For Sc3InN4 (Cmmm), find the share of Sc replaced by Al that gives a band gap of 2.9 eV, within 0.1 eV. Method PBE, program Quantum ESPRESSO 7.5. Runs are possible only at 0, 33.3, 66.7 and 100 %.

At 0 % the result is 0.8 eV. Since the first run already sat at an end of the range and came out too low, the search can only move the other way. 66.7 % gives 1.8 eV. The last step helped but fell short, so 100 % is next, giving 2.9 eV. That meets the target of 2.9 eV within tolerance after three runs. Search complete.